For Al3NiW (I4mm), the lattice parameter a is to be brought to 3.0552 Å, within 0.0040 Å, by choice of pressure. Each run is a calculation with rev-vdW-DF2 in VASP. Only the following settings are available for calculation: 0, 2.5, 5, 7.5 and 10 GPa.

The search begins at 0 GPa, where the value is 3.1309 Å. With the value too high, the next setting is chosen on the side indicated by physics: pressure usually shortens the lattice parameters. This gives 2.5 GPa, with the result 3.1099 Å. From the last two runs, a straight line puts the target near 9.0 GPa. Taking the closest setting, 10 GPa, gives 3.0552 Å. The result lies within the tolerance, and the search stops here, after three runs.